I searched for the biaxial strain in the (001) plane at which the mean nearest-neighbour distance of CsBr (rock salt) comes to 3.70 Å, with a tolerance of 0.01 Å, running PBE in GPAW. Runs are only possible at -4.5, -3, -1.5 and 0 %, so I'll stick to those.

At -3 % the first calculation gives 3.59 Å.

At this point the value is too low. Since stretching a crystal usually moves its atoms apart, I moved to 0 %, which gave 3.70 Å.

That is within the tolerance, so I stopped there.